### Selecting from crystals with the Heusler structure by transverse speed of sound

Which of 13 crystals with the Heusler structure has a transverse speed of sound of 1.52 km/s, within 0.08 km/s? We calculate the transverse speed of sound one candidate at a time with PET-MAD-S 1.6 in UPET 0.3.1. From earlier calculations we already know the volume per atom of each candidate:

```json
[
  {"candidate": "LiIn2Pt", "volume per atom (Å³)": 17.490},
  {"candidate": "TaWMo2", "volume per atom (Å³)": 16.287},
  {"candidate": "TaNbMo2", "volume per atom (Å³)": 16.806},
  {"candidate": "TiNbMo2", "volume per atom (Å³)": 16.500},
  {"candidate": "NbWMo2", "volume per atom (Å³)": 16.278},
  {"candidate": "Hf2AlCu", "volume per atom (Å³)": 17.596},
  {"candidate": "Al2RhRu", "volume per atom (Å³)": 13.270},
  {"candidate": "TiAlRu2", "volume per atom (Å³)": 13.867},
  {"candidate": "Ca2AgSb", "volume per atom (Å³)": 26.826},
  {"candidate": "LaAlHg2", "volume per atom (Å³)": 24.036},
  {"candidate": "PtWGe2", "volume per atom (Å³)": 15.041},
  {"candidate": "TiTaRu2", "volume per atom (Å³)": 15.255},
  {"candidate": "TiNbRu2", "volume per atom (Å³)": 15.357}
]
```

We let earlier results for crystals with the Heusler structure guide the choice. In those, the ones with a larger volume per atom mostly have a lower transverse speed of sound.

The search begins with TiNbRu2, which gives 3.09 km/s.

We need to come down, so we try a larger volume per atom: LaAlHg2 at 24.036 Å³, which gives 0.94 km/s.

Since the result is below the target, we pick a crystal with a smaller volume per atom, namely LiIn2Pt (17.490 Å³). It gives 1.81 km/s.

Too high. We move to Hf2AlCu, whose volume per atom is larger at 17.596 Å³, and get 1.47 km/s.

This crystal is the one we were looking for, and the search stops here.